Among 13 crystals of two elements, one with a Fermi velocity of 6.78 ×10⁵ m/s, within 0.20 ×10⁵ m/s, is sought. Candidates are calculated one at a time with LDA (VWN) in FLEUR MaX-R8.1. Before these calculations, all structures had been relaxed with PBE+D3(BJ).

The known mean atomic masses of the candidates are listed below.

\begin{tabular}{lrr}
\hline
candidate & structure & mean atomic mass (u) \\
\hline
WN & I4/mmm & 99 \\
NbS2 & R3m & 52 \\
InSe & rock salt & 97 \\
NiS & P4/nmm & 45 \\
WP2 & I4/mmm & 82 \\
MoN & I4/mmm & 55 \\
TaSe2 & CdI2 type & 113 \\
NbS2 & CdI2 type & 52 \\
FeS & P4/nmm & 44 \\
IrTe2 & CdI2 type & 149 \\
ZrTe2 & CdI2 type & 115 \\
CrN & I4/mmm & 33 \\
CoO2 & CdI2 type & 30 \\
\hline
\end{tabular}

Within crystals of two elements, mean atomic mass and Fermi velocity mostly rise together in earlier results, with a higher mean atomic mass giving a higher Fermi velocity. This guides which candidate comes next. The search starts with MoN, which gives 4.76 ×10⁵ m/s. That is too low, so a crystal with a higher mean atomic mass comes next: InSe, with 97 u. It gives 8.63 ×10⁵ m/s. The last two results, joined by a straight line, suggest a mean atomic mass of about 77 u. Among the remaining crystals, WP2 at 82 u is closest. It gives 6.76 ×10⁵ m/s. This crystal is the one that was looked for, so the search ends here.